For ZrCuPb (P6_3/mmc), the question was at which biaxial strain in the (0001) plane its volume per atom would equal 18.85 Å³, to within 0.03 Å³. Runs with PET-OMAD-S in UPET were made to answer it. Runs could be performed only at -1.2, 0, +1.2 and +2.4 %.

The first run, at 0 %, gave 19.05 Å³. Because stretching a crystal usually gives it more volume, and the value obtained so far was too high, the appropriate next setting was −1.2 %. It gave 18.84 Å³. This was within the tolerance, and the search ended there. An interpolation between the runs placed exactly 18.85 Å³ at about −1.14 %.